Finding the strain along [100] under uniaxial stress at which SnSe (Cmcm) reaches a target band gap

The aim was to find the strain along [100] under uniaxial stress that brings the band gap of SnSe (Cmcm) to 0.321 eV, within a tolerance of 0.006 eV, on the basis of rVV10 calculations carried out in VASP 6.6.1. Runs can be carried out only at -1.5, -1, -0.5 and 0 %, with no intermediate settings.

The first run, at 0 %, gives 0.446 eV. With the first run placed at one end of the range of settings and its result too high, all remaining candidates lie on a single side. Among them, -1 % comes next, and it gives 0.345 eV. The value approaches the target but does not yet reach it. Going further, to -1.5 %, gives 0.323 eV. The value is within the tolerance, which ends the search.

All runs described above are summarised below, listed in the sequence in which they were performed.

```json
[
  {"strain (%)": 0, "band gap (eV)": 0.446},
  {"strain (%)": -1, "band gap (eV)": 0.345},
  {"strain (%)": -1.5, "band gap (eV)": 0.323}
]
```